Adjusting the biaxial strain in the (010) plane to reach a set density in Mg3ZnO4 (Pmm2)

The aim was to find the biaxial strain in the (010) plane for which Mg3ZnO4 (Pmm2) has a density of 3.58 g/cm³, to a tolerance of 0.01 g/cm³. Calculations were carried out with PET-OMat-S in UPET 0.3.1. Runs are available at -1.5, -0.75, 0, +0.75 and +1.5 % and at no other settings.

The search started at +0.75 %, where the value obtained was 3.62 g/cm³.

The next setting, +1.5 %, was selected on physical grounds: the value so far was too high, and stretching a crystal usually lowers its density. This run gave 3.58 g/cm³.

The result is within the tolerance, and no further runs were needed. In total the search took two runs.